Using PBEsol in VASP, we look for the biaxial strain in the (100) plane at which the density of Ba4As2O (I4/mmm) equals 5.09 g/cm³ to within 0.01 g/cm³. Keep in mind that calculations can be run only at 0, +0.8, +1.6 and +2.4 %, so the answer has to be one of these settings.

The first run, at 0 %, gives 5.22 g/cm³. The result so far is too high, and stretching a crystal usually lowers its density. On that basis the search continues with +0.8 %, which returns 5.16 g/cm³.

A linear estimate from the last two runs puts the target near +1.73 %. We run at +1.6 %, the closest setting available, and get 5.09 g/cm³. The result lies within the tolerance, which completes the search after three runs.